Among 10 crystals of space group Pna2_1, the search looks for one with a band gap of 1.9 eV, within 0.1 eV. Each candidate is calculated separately with LDA in SIESTA. For each candidate, the volume per atom is already known from earlier calculations:

| candidate | volume per atom (Å³) |
|---|---|
| MgSiP2 | 20.57 |
| ZnSnN2 | 13.18 |
| LiGaO2 | 10.45 |
| LiAlSe2 | 22.33 |
| MgSiSb2 | 29.56 |
| CdTiO3 | 10.65 |
| LiInSe2 | 25.12 |
| LiGaSe2 | 22.47 |
| MgSiAs2 | 23.09 |
| InAlN2 | 12.48 |

In crystals of space group Pna2_1, the band gap is mostly smaller when the volume per atom is larger, as earlier results show. The search uses this trend to pick candidates. Calculation of ZnSnN2 comes first and gives 0.4 eV. With the value too low, LiGaO2 follows, with a smaller volume per atom of 10.45 Å³. It yields 3.3 eV. The last two results define a straight line that meets the target at a volume per atom of about 11.77 Å³. The nearest remaining candidate, InAlN2 at 12.48 Å³, yields 1.9 eV. This crystal meets the target of 1.9 eV, found after three runs.